The aim is to find the pressure at which GeSn3O8 (I-42m) has a volume per atom of 10.870 Å³ to within 0.040 Å³. Each run is a PBEsol calculation in the unnamed plane-wave code. Only 0, 5, 10 and 15 GPa can be used as settings for the runs.

At 10 GPa, the first calculation yields 10.351 Å³. Because pressure lowers the volume per atom, a value that is too low points to 0 GPa as the next setting. That run gives 10.869 Å³. This is within the tolerance, so the search ends after two runs.